**Determination of the pressure at which NiRuSi4 (R-3m) attains a given density**

The density of NiRuSi4 (R-3m) is to be brought to 5.445 g/cm³, with a tolerance of 0.020 g/cm³, by varying the pressure. All values are obtained from AM05 calculations in VASP. Calculations can be carried out at the following settings only: 0, 3, 6 and 12 GPa.

A starting value of 5.548 g/cm³ is obtained at 3 GPa.

The next setting is fixed by the observation that pressure raises the density. As the present value is too high, the run is made at 0 GPa. It gives 5.455 g/cm³.

This is within the tolerance, and the search is ended.